The following question is considered: at which thickness of a film with (001) faces is a density of states near the Fermi level of 0.77 states/eV per atom obtained for NbW (P2_1/m), within 0.01 states/eV per atom? It is answered by calculations with PBE in GPAW. The settings open to calculation are restricted to 5.3, 10.6, 15.9 and 21.2 Å.

A value of 1.11 states/eV per atom results from the first run, at 5.3 Å. The first run was made at the outermost setting available, and the value it gave lies above the target. Only settings on one side therefore remain, and the next run is made at 15.9 Å, which gives 0.80 states/eV per atom. The target has been approached but not reached, and the next run is accordingly made further on, at 21.2 Å. The result is 0.77 states/eV per atom. With this result the target of 0.77 states/eV per atom is reached within the tolerance, and the search is ended.

The runs described above are listed in the table below in the order in which they were carried out.

| thickness (Å) | DOS within 0.2 eV of the Fermi level (states/eV per atom) |
|---|---|
| 5.3 | 1.11 |
| 15.9 | 0.80 |
| 21.2 | 0.77 |